### Debye temperature among crystals that contain aluminium

We look for a crystal with a Debye temperature of 250.8 K, allowing 8.0 K. There are 8 candidates, all crystals that contain aluminium. The calculations use PET-OMat-S in UPET 0.3.1, one candidate at a time.

The table below gives the volume per atom for each candidate. The values come from earlier calculations.

```
candidate,structure,volume per atom (Å³)
Al5Cu4Au,Cm,14.764
TiAlCoMo,Pmmm,14.054
TiAl5Cu,P4/mmm,15.996
ScAlInBP4,Cm,18.783
Sc3Al3Ga2Ru,P-62m,17.843
AlGa3SbAs3,P3m1,25.430
Mn2Al,I4/mmm,11.498
AlIn3Ag4Se8,C2,28.024
```

We choose by volume per atom. For crystals that contain aluminium, a larger volume per atom has mostly gone with a lower Debye temperature. We begin with TiAl5Cu and get 453.4 K. Above the target. The next candidate, AlGa3SbAs3, has a larger volume per atom of 25.430 Å³. It gives 290.8 K. Draw a straight line through the last two results. It meets the target at a volume per atom of about 27.751 Å³. So we try AlIn3Ag4Se8, whose volume per atom is 28.024 Å³. It gives 182.5 K. Result: no crystal found. The runs so far and the search rule place the volume per atom between 25.430 Å³ and 28.024 Å³. No untried candidate lies in that range. The closest value came from AlGa3SbAs3, with 290.8 K.